At what biaxial strain in the (001) plane does the static permittivity of Si3GeO8 (Cmmm) come to 12.99, to within 0.10? I looked for it with PBEsol, run in VASP. Any run would have to use one of -1.6, -0.8, 0, +0.8 and +1.6 %.

At +0.8 %, the first result is 12.10. This is too low. I needed a second point to see the direction. At −0.8 % I get 11.06. From the last two runs, a linear estimate gives about +2.17 %. The closest available choice is +1.6 %. The result there is 12.95. That result meets the target within the tolerance. No further runs are needed.